For a set of 15 crystals that contain germanium, the task is to find one with a density of 10.892 g/cm³, within 0.300 g/cm³. Candidates are calculated one by one with PET-OMat-S in UPET.

The candidates and their known mean atomic masses are listed in the table.

```
candidate,mean atomic mass (u)
Mg4SiGeSn2N8 (P1),34
LaCdGe (P-6m2),108
Sc2GeTe4 (Cmme),96
Cd2Ge2As3P (C2),78
Si2Ge3Sn (C222),65
CaGe2 (CdI2 type),62
Ta5Ge3 (P6_3/mcm),140
Pt4GeSe5 (R-3m),125
Ge2SnSe3 (C2/m),83
Si3Ge5Sn2 (C2),68
Al8Ge5B (R-3m),42
Ru2SiGe (P2_1/m),76
Nb2GeC (P6_3/mmc),68
Si5Ge3C4 (P3m1),34
Ti2SiGe3 (C2),57
```

Among crystals that contain germanium, a higher mean atomic mass has mostly come with a higher density in earlier results. The search used this to decide which candidate to try.

Starting with Si3Ge5Sn2, the calculated density is 4.600 g/cm³. Too low, so a crystal with a higher mean atomic mass is tried: Pt4GeSe5, at 125 u, which gives 10.867 g/cm³. The result matches the target of 10.892 g/cm³ within the tolerance, so this crystal is the one sought.